I searched for the number of layers at which the calculated electron affinity of WS2 (P6_3/mmc) equals 3.623 eV within 0.010 eV. All runs used RPBE in PySCF. All structures had first been relaxed using PBE+D3(BJ). I could run the calculations only at the following settings: 1, 2, 3 and 5 layers.

A first run at 1 layer resulted in 3.510 eV. Since the first result, taken at the outermost setting, was too low, only one direction was left to explore. The next run used 3 layers and returned 3.721 eV.

Because the target lies between the results for 1 layer and 3 layers, the next setting was 2 layers, giving 3.628 eV. Since this value lies within the tolerance, no further runs were needed, and the search took three runs in total.